### Searching crystals that contain zirconium for a target density

The task is to find, among 13 crystals that contain zirconium, the one with a density of 5.59 g/cm³ within 0.10 g/cm³. Calculations with PBE+D3(BJ) in the unnamed code treat the candidates one by one.

The candidates and their known mean atomic masses are as follows.

```
candidate,structure,mean atomic mass (u)
ZrHf2Se5S,Cm,97.24
Zr3HfS8,P-3m1,59.05
ZrTiTe4,P2/m,108.25
ZrPt3Se7S,P3m1,105.11
Zr2Cd2P3Cl3,C2/m,60.65
Zr3Hf2S10,C2/m,63.42
ZrHfCl8,P2,55.33
ZrWTe2S2,P-6m2,99.06
ZrI5,Cmcm,120.95
Zr3HfSe8,P-3m1,90.33
ZrTiSe4,P-3m1,75.83
Zr2HfSe6,P-31m,92.75
Zr2TaSnSe3S5,P3m1,73.28
```

Earlier results for crystals that contain zirconium show that those with a higher mean atomic mass mostly have a higher density. This guides the choice of candidates.

ZrTiTe4 comes first and gives 6.71 g/cm³.

The result exceeds the target. The search moves to a lower mean atomic mass and takes Zr3HfSe8 (90.33 u), which gives 6.16 g/cm³.

A linear estimate from the last two results places the target near a mean atomic mass of 71.76 u. The closest candidate left is Zr2TaSnSe3S5, at 73.28 u, which yields 5.58 g/cm³.

This crystal meets the target of 5.59 g/cm³, so no further candidate follows.